This search covers 13 crystals that contain silicon. The goal is a density of 5.145 g/cm³, within 0.200 g/cm³. Each candidate is calculated in turn with AM05 in SIESTA. The mean atomic mass is already known for each candidate. It is listed below.

```
candidate   structure  mean atomic mass (u)
HfSiO4           Cmmm                 45.10
SiGePb2O8          Pm                 53.59
Mg2TiSiO6          Cm                 22.06
ZrSiO4          F-43m                 30.55
SiO2         I4_1/amd                 20.03
TiNbSi2Ge2       F222                 57.03
CoSi2        fluorite                 38.37
CaAl2Si2        P-3m1                 30.04
Zr2SiGeO8       P-4m2                 34.26
MgSiN2         Pna2_1                 20.10
SiGe            P-3m1                 50.36
Zr2TiVSi4        Pmm2                 49.20
Hf2SiGeO8       P-4m2                 48.81
```

The choice of candidate relies on earlier results for crystals that contain silicon. In those results, the density is mostly higher where the mean atomic mass is higher.

For HfSiO4, the first candidate, the density is 7.375 g/cm³.

The value is too high. The next crystal, ZrSiO4, has a lower mean atomic mass of 30.55 u. The result is 2.153 g/cm³.

By a straight line through the last two results, the target lies near a mean atomic mass of 38.89 u. The next candidate is CoSi2, with 38.37 u. It gives 5.087 g/cm³.

This matches the target of 5.145 g/cm³ within the tolerance. The search ends with this crystal.